## Which share of Al replaced by Ga gives the Debye temperature we want for AlAs (zinc blende)

The question for this entry: at which share of Al replaced by Ga does the Debye temperature of AlAs (zinc blende) reach 319 K, within 3 K? We answer it with PET-OMat-S+D3(BJ) calculations in UPET 0.3.1. Runs are possible only at 0, 25, 50, 75 and 100 %.

Starting point: 0 %, which gives 382 K. The first run sat at one end of the available range and came out too high, so only settings on one side remain. The next run uses 50 % and gives 348 K. A straight line through the last two runs reaches the target at about 93 %. The nearest setting we can use is 100 %, and it gives 318 K. That meets the target of 319 K within the tolerance, so no further runs are needed.

Below is the full list of runs, in the same order as they were made.

| share replaced (%) | elastic Debye temperature (K) |
|---|---|
| 0 | 382 |
| 50 | 348 |
| 100 | 318 |